From a set of 11 crystals of space group P4/mmm, a crystal with a maximum zone-centre phonon frequency without LO shift of 835 cm⁻¹ is sought, with a tolerance of 20 cm⁻¹. The maximum zone-centre phonon frequency without LO shift is computed for one candidate at a time using SevenNet-l3i5+D3(BJ) in SevenNet. The following table lists the candidates and their known mean atomic mass.

```json
[
  {"candidate": "ScInN2", "mean atomic mass (u)": 46.95},
  {"candidate": "NaSn2BiO6", "mean atomic mass (u)": 56.54},
  {"candidate": "La2ScAlO6", "mean atomic mass (u)": 44.58},
  {"candidate": "NaSr2Ta3O10", "mean atomic mass (u)": 56.32},
  {"candidate": "La2ScAlS6", "mean atomic mass (u)": 54.21},
  {"candidate": "K2CdI2F2", "mean atomic mass (u)": 68.91},
  {"candidate": "Ca2ZrHfO6", "mean atomic mass (u)": 44.59},
  {"candidate": "SrCaZr2O6", "mean atomic mass (u)": 40.61},
  {"candidate": "La2ScAlSe6", "mean atomic mass (u)": 82.36},
  {"candidate": "KN3", "mean atomic mass (u)": 20.28},
  {"candidate": "LiGaO2", "mean atomic mass (u)": 27.17}
]
```

In earlier results for crystals of space group P4/mmm, those with a higher mean atomic mass have mostly shown a lower maximum zone-centre phonon frequency without LO shift. The search makes use of this relation when selecting candidates. The search begins with La2ScAlO6. Its maximum zone-centre phonon frequency without LO shift is calculated to be 753 cm⁻¹. The value lies below the target. The search therefore moves to SrCaZr2O6, whose mean atomic mass of 40.61 u is lower, and obtains 838 cm⁻¹. This crystal meets the criterion, and no further candidates need to be examined.